At which strain along [111] under uniaxial stress does the volume per atom of ScSe (rock salt) come to 20.11 Å³, within 0.01 Å³? Calculations with WC in SIESTA are used to answer this. No runs can be made at settings other than 0, +0.8, +1.6 and +2.4 %.

The initial run is at 0 %. It gives 20.04 Å³. The value so far is too low. Since stretching a crystal usually gives it more volume, the next setting is +1.6 %, which gives 20.12 Å³. With this result the target of 20.11 Å³ is met within the tolerance, after two runs in total.